Which biaxial strain in the (0001) plane gives Hf8Al4CN3 (P-3m1) a volume per atom of 15.88 Å³ within 0.04 Å³? Calculations with PBEsol in Quantum ESPRESSO 7.5 answer this. No settings other than 0, +1.5, +3 and +4.5 % can be run.

At 0 %, the first calculation yields 15.61 Å³. The value so far is too low. Since stretching a crystal usually gives it more volume, the next run uses +1.5 %, which gives 15.90 Å³. The tolerance is met, and the search concludes. Interpolation between the runs puts the exact value of 15.88 Å³ at about +1.40 %.